Which of the 16 crystals that contain yttrium has an elastic constant C33 of 53.12 GPa, to within 10.00 GPa? Calculations with PET-OMAD-S in UPET 0.3.1 answer this, taking one candidate at a time.

The table lists the volume per atom of each candidate as obtained in earlier calculations.

```
candidate          volume per atom (Å³)
YSc2In2N5 (R-3m)                   12.3
Y4Pd4SiBi (P4/m)                   21.0
Y2ScAlN4 (R3m)                     12.0
YSc2AlN4 (I4/mmm)                  11.4
YTlTe2 (R-3m)                      32.9
YGaIn2N4 (I4/mmm)                  12.4
YScAl2P4 (R-3m)                    18.0
Y6SiPbC2 (P4/mmm)                  22.2
YIn2BN4 (I4/mmm)                   12.1
YTlSe2 (R-3m)                      27.8
Y2ScInN4 (R3m)                     13.0
YIn2N3 (P-3m1)                     13.1
Y3Sc2InP6 (P3m1)                   20.5
YCuO2 (P6_3/mmc)                   15.0
YScN2 (R3m)                        16.0
LaYS3 (P3m1)                       24.3
```

Among crystals that contain yttrium, a larger volume per atom has in earlier results mostly gone with a lower elastic constant C33. The choice of candidates follows this rule. The first candidate is YCuO2, with an elastic constant C33 of 284.60 GPa. Since the value lies above the target, LaYS3 is chosen for its larger volume per atom of 24.3 Å³. It yields 78.85 GPa. A linear estimate gives about 25.5 Å³ for the volume per atom required. Among the candidates not yet calculated, YTlSe2 is closest at 27.8 Å³. Its result is 71.95 GPa. The value is above the target, which calls for a larger volume per atom. YTlTe2, at 32.9 Å³, gives 53.87 GPa. The tolerance is met, and this crystal is the one looked for. The search took four runs.